We ask at which biaxial strain in the (001) plane the Fermi velocity of TiN (rock salt) reaches 7.79 ×10⁵ m/s, within 0.02 ×10⁵ m/s. LDA calculations in FLEUR MaX-R8.1 answer this. Calculations are available only at -4.5, -3, -1.5 and 0 %.

We start at 0 %. This gives 7.47 ×10⁵ m/s.

The search began at an end of the available settings. That result falls short of the target. The next candidate is −3 %, on the only side left. It yields 7.79 ×10⁵ m/s.

This value is close enough to 7.79 ×10⁵ m/s. The search is complete after two runs.